Setting the volume per atom of BN (wurtzite) by varying the share of N replaced by P

At which share of N replaced by P does the volume per atom of BN (wurtzite) reach 11.74 Å³, within 0.30 Å³? Runs with MACE-MPA-0 in MACE 0.3.16 answer this. Only the settings 0, 33.3, 83.3 and 100 % are available for calculation, and no values in between can be run.

Starting at 0 %, the result is 5.85 Å³. The opening run, at the extreme setting, gave a value below the target. That leaves settings on a single side, and 83.3 % came next, with a result of 11.16 Å³. By a straight line through the last two runs, the target lies at about 92 %. Taking the nearest setting, 100 %, the result is 11.79 Å³. That result is within the tolerance, and the search stops after three runs.

The following table gathers these runs in the order in which they were made.

| share replaced (%) | volume per atom (Å³) |
|---|---|
| 0 | 5.85 |
| 83.3 | 11.16 |
| 100 | 11.79 |